The density of HfSb2H2O6 (P-3m1) is to be brought to 5.6 g/cm³, within 0.1 g/cm³, by choosing the pressure. The calculations use VASP with PBE+D3(BJ). Calculations can be done at 0, 1.5, 3 and 6 GPa and at no other setting.

The first run, at 6 GPa, gives 6.6 g/cm³. It is known that pressure raises the density. With the current value too high, the search continues at 3 GPa, which yields 5.9 g/cm³.

A straight line through the two latest results crosses the target near 1.7 GPa. The closest available setting is 1.5 GPa, and it yields 5.6 g/cm³. With this value the target of 5.6 g/cm³ is met, and no further run is needed.